## Matching the effective hole mass to a target across crystals of space group Immm

Among 8 crystals of space group Immm, which reaches an effective hole mass of 0.507 mₑ to within 0.040 mₑ? CP2K calculations with LDA, one candidate at a time, will tell.

The candidates and their band gaps, as obtained in earlier calculations:

```
candidate	band gap (eV)
Al2GaN3	2.538
AlIn2N3	0.948
SiGeSn6O16	1.280
Mg3Cd2O5	1.299
SiGeSn2O8	1.740
Sc2AlN3	0.309
Sc4InN5	0.464
Y2AlN3	0.458
```

In earlier results for crystals of space group Immm, band gaps and effective hole masses mostly rise together: a larger band gap, a larger effective hole mass. The selection follows this trend.

Starting with Sc4InN5, the effective hole mass comes out at 0.437 mₑ.

Below the target. Next is AlIn2N3, whose band gap is larger at 0.948 eV, with a result of 0.507 mₑ.

It meets the target 0.507 mₑ, and the search ends with this crystal.